### Search among crystals that contain titanium for a given formation energy

Task: among 13 crystals that contain titanium, find one with a formation energy of -1.76 eV/atom ± 0.10 eV/atom. Candidates are calculated one by one with MACE-MPA-0 in MACE. For reference, the mean nearest-neighbour distance of each candidate, known from previous calculations, is tabulated here.

| candidate | structure | mean nearest-neighbour distance (Å) |
|---|---|---|
| BaTi2PbO6 | Pmm2 | 2.03 |
| HfTi3N4 | Pm-3m | 2.17 |
| TiTaNb2Re4 | P2_1/m | 2.69 |
| Ti3GeO8 | Pmmm | 1.95 |
| Ti4PtSi3 | Pm | 2.50 |
| Sr2HfTiO6 | C2/m | 2.11 |
| Ti4FeCoIr2 | R-3m | 2.63 |
| Sr2TiSnO6 | P4/mmm | 2.15 |
| Ti2CuPd | Pmm2 | 2.71 |
| Ti6AuIr | Pm-3 | 2.55 |
| Zr2TiGeO8 | Cmm2 | 1.97 |
| TiCuAgRu | P4mm | 2.61 |
| TiAg2PbO4 | I-4m2 | 2.15 |

For crystals that contain titanium, a larger mean nearest-neighbour distance has mostly been found together with a higher formation energy in earlier results. The next candidate was selected on this basis.

Starting with Ti3GeO8, a formation energy of -2.83 eV/atom is obtained.

To raise the value, HfTi3N4 is calculated (mean nearest-neighbour distance 2.17 Å, larger): -1.77 eV/atom.

This result meets the target of -1.76 eV/atom, so the crystal sought has been found, after two runs.